We are looking among 12 crystals that contain hafnium for one with a bulk modulus of 261.94 GPa, give or take 8.00 GPa. Candidates are calculated one by one with SevenNet-l3i5+D3(BJ) in SevenNet. For each candidate, the formation energy from earlier calculations is listed below.

```
candidate,structure,formation energy (eV/atom)
HfO2,fluorite,-3.5565
ZrHfSiGeO8,Pm,-2.7363
ZrHfPb2O6,R3m,-2.5590
HfSiSn2O8,Cmm2,-2.3738
Hf4SeS7,P3m1,-1.6576
Ca2HfSnO6,P2_1/c,-2.9461
Mg2HfTiO6,R3,-3.1411
Cs2HfI3Cl3,R3m,-1.8660
HfGeO4,P2/c,-2.5569
HfZnO3,C2/m,-2.6780
Zr4HfO10,I4/mmm,-3.3951
Y2HfTiO7,Cm,-3.4415
```

Earlier work on crystals that contain hafnium gives a useful rule of thumb: higher formation energy, mostly lower bulk modulus. That is what steers the next pick.

Our first run is on Cs2HfI3Cl3, which gives 11.45 GPa. The result is below target, so a lower formation energy is called for. HfO2 has -3.5565 eV/atom and comes out at 259.27 GPa. This is the crystal we were looking for, so the search stops after two runs.